The aim is to set the pressure so that Nb2C (CdI2 type) reaches a volume per atom of 13.734 Å³, to within 0.030 Å³. Calculations with PBEsol in GPAW are used for this. Bear in mind that the runs are limited to 0, 3, 6 and 12 GPa.

Run one, at 6 GPa, returns 13.421 Å³. The result so far is too low. Physics gives a guide here: pressure lowers the volume per atom. Following it, we choose 3 GPa and obtain 13.581 Å³.

Fit a straight line to the last two points. It meets the target at about 0.1 GPa. So the next run is at 0 GPa, the nearest setting, and gives 13.752 Å³. The target is met, so the search finishes.